Strain along [11-20] under uniaxial stress needed for a given uniaxial stress in In2SbN (R3m)

Which strain along [11-20] under uniaxial stress gives In2SbN (R3m) a uniaxial stress of -0.91 GPa, within 0.07 GPa? Runs with r2SCAN in VASP 6.6.1 settle it. Calculations can be done at -1.5, -0.75, +0.75 and +1.5 % and at no other setting.

Starting at +0.75 % gives 0.32 GPa.
-0.75 % comes next, because more stretching needs more tensile stress and the value so far is too high. It gives -0.40 GPa.
A straight line through the last two runs reaches the target at about -1.81 %. The nearest available setting is -1.5 %, which gives -0.86 GPa.
This meets the target of -0.91 GPa within the tolerance, and the search ends after three runs.